The task was to find the thickness of a film with (11-20) faces at which the ionisation energy of GaInAs2 (P3m1) reached 4.976 eV, within 0.020 eV. This was determined with PBE calculations in the unnamed plane-wave code. The calculations could be set up at 4.2, 6.3, 8.4 and 10.5 Å and at no other settings.

The starting point was 4.2 Å. The result was 5.399 eV. Since the first run was already at the limit of the range and gave too high a value, the remaining settings all lay in one direction. 6.3 Å was selected next. Result: 5.214 eV.

Moving further in the same direction, a run at 8.4 Å yielded 5.109 eV. The result moved toward the target without reaching it. The search continued to 10.5 Å, which gave 4.988 eV. The tolerance was met, and the search ended here.

A complete log of the runs, in order of execution, follows.

```
thickness (Å)	ionisation energy (eV)
4.2	5.399
6.3	5.214
8.4	5.109
10.5	4.988
```